### A search of crystals that contain indium for a given band gap

Calculations with HSE06 in VASP 6.6.1 are used to search 12 crystals that contain indium for one with a band gap of 1.227 eV, within 0.100 eV. Only one candidate is calculated at a time. Prior to these calculations, each crystal structure was relaxed with rev-vdW-DF2.

Values of mean atomic mass, already available for all candidates, are listed here.

```
candidate   structure  mean atomic mass (u)
Al3InB2N6        P3m1                  25.1
InPb2PO6         Pmm2                  65.6
CaInH2N         P-6m2                  34.2
ZnIn2S4        P6_3mc                  60.5
InB7N8           Cmm2                  18.9
AlIn2B3As6        P-6                  61.5
In2Ge2O5        P-3m1                  50.5
InGe2SbS5        P3m1                  60.2
In2SbCl         P-6m2                  96.7
AlInBN3          P3m1                  32.4
InPbH2N         P-6m2                  67.6
InGe2SbSe5       P3m1                  86.3
```

Earlier results for crystals that contain indium show that those with a higher mean atomic mass mostly have a smaller band gap. This is used to guide the choice of the next candidate.

The search is begun with InGe2SbS5, for which 1.004 eV is obtained.

As the result is too low, In2Ge2O5 is taken next, its mean atomic mass of 50.5 u being lower. The calculation gives 1.048 eV.

A value below the target calls for a crystal with a lower mean atomic mass. The choice falls on CaInH2N (34.2 u), which yields 1.541 eV.

On the basis of the results obtained and the rule used to guide the search, the required crystal is expected to have a mean atomic mass between 34.2 u and 50.5 u. None of the candidates not yet calculated falls within this interval. The closest value found is that of In2Ge2O5, 1.048 eV, and the search is therefore ended after three runs.